Among 10 crystals of four elements, the search is for a crystal with a transverse speed of sound of 4.39 km/s, within 0.06 km/s, and the candidates are taken one by one and calculated with PET-MAD-S 1.6 using UPET. As a starting point, the table below collects the volume per atom of each candidate, as obtained in earlier calculations.

```
candidate,structure,volume per atom (Å³)
CaScAgN2,R3m,14.91
TaNbSbAs,Cm,19.33
Al2GaInSe6,P-3m1,24.39
Mg2Cd3Te3Se2,Cm,31.55
Hf2Ge3SnN8,Pm,14.48
HfSi3Pb2N8,C2,12.64
ScV2N2Cl,P-6m2,12.23
GaIn2BiSb2,Imm2,34.04
Zn3Hg5Se4S4,Cm,25.20
Ga5Sb2As2P,Imm2,24.53
```

Earlier results for crystals of four elements show that those with a larger volume per atom mostly have a lower transverse speed of sound, and this trend guides the choice of candidates. The search opens with Ga5Sb2As2P, for which the transverse speed of sound comes to 2.69 km/s. Because the value is below the target, ScV2N2Cl is tried next, since its volume per atom of 12.23 Å³ is smaller. It returns 4.41 km/s. It follows that this is the crystal being looked for, found after two runs.